**Exercise: finding a wanted band gap among sheets that contain hafnium**

There are 11 candidates, all of them sheets that contain hafnium. We want one with a band gap of 0.952 eV, accurate to 0.040 eV. The calculations use PBEsol, run in Quantum ESPRESSO. Earlier calculations give the mean nearest-neighbour distance of each candidate. The table below lists these values.

| candidate | mean nearest-neighbour distance (Å) |
|---|---|
| HfWS4 | 2.435 |
| ZrHfSn2Se8 | 2.679 |
| Hf3Se5S | 2.623 |
| HfS3 | 2.331 |
| ZrHf3S12 | 2.331 |
| HfSn2Se3S3 | 2.579 |
| HfNbSe4 | 2.607 |
| SrHfSe6 | 2.770 |
| Hf2IBrN2 | 2.410 |
| ZrHfSnS6 | 2.544 |
| Hf2BrN2Cl | 2.339 |

For sheets that contain hafnium, earlier results link the mean nearest-neighbour distance to the band gap. A larger mean nearest-neighbour distance mostly comes with a smaller band gap. The search follows this trend.

The search begins with ZrHfSn2Se8, which gives 0.000 eV. Too low. Next comes HfWS4, with a smaller mean nearest-neighbour distance of 2.435 Å. It yields 0.000 eV. That value is too low. A smaller mean nearest-neighbour distance should help, so we try HfS3 (2.331 Å). The result is 0.966 eV. The value matches the target within the tolerance. This crystal is the one sought, found after three runs.